This entry looks for the strain along [0001] under uniaxial stress at which Bi2TeSe2 (R-3m) has a reflectance at 589 nm of 60.14 %, within 0.10 %. The runs use LDA in Elk 10.4.9. All calculations start from structures that had been relaxed with HSE06+D3. The settings that can be computed are 0, +1.2, +2.4 and +3.6 %.

At +2.4 %, the first result is 60.82 %. The value is above the target. A second run at +1.2 % is needed to find the direction. It gives 61.70 %. By a straight line through the last two results, the target lies at about +3.3 %. +3.6 % is the nearest setting that can be used. It gives 60.12 %. The search ends here, after three runs. The result is within the tolerance.